The question here is which biaxial strain in the (010) plane gives Y2SiGeO7 (Cm) a volume per atom of 13.88 Å³, to within 0.01 Å³. Calculations with PBE, run in VASP 6.6.1, are used to answer it. We can perform runs at -1, -0.5, 0, +0.5 and +1 %, but at no other settings.

Starting at −1 %, the result is 13.76 Å³. Because stretching a crystal usually gives it more volume, a result that is too low tells us which side to search next. The protocol takes 0 % and obtains 13.89 Å³. That is within the tolerance, and no further run is needed. Interpolation between the calculated points suggests that 13.88 Å³ is met exactly at about −0.077 %.